This brief records a search for the biaxial strain in the (111) plane that brings the in-plane stress of Y2Ti2O7 (Fd-3m) to -5.957 GPa, to within 0.600 GPa, using r2SCAN as implemented in the unnamed plane-wave code. The runs were restricted to -1.6, -0.8, +0.8 and +1.6 %, and no other settings can be evaluated.

The run at +1.6 % returns 5.610 GPa. At this stage the result is too high. It is known that more stretching needs more tensile stress. The search therefore moves to -0.8 %, where the value is -3.081 GPa. From the last two runs, a linear estimate puts the target at approximately -1.59 %. The nearest setting that can be used is -1.6 %, which gives -6.358 GPa. With this result inside the tolerance, the search stops.

All runs are summarised in the following table in chronological order.

```
strain (%)  in-plane stress (GPa)
1.6                         5.610
-0.8                       -3.081
-1.6                       -6.358
```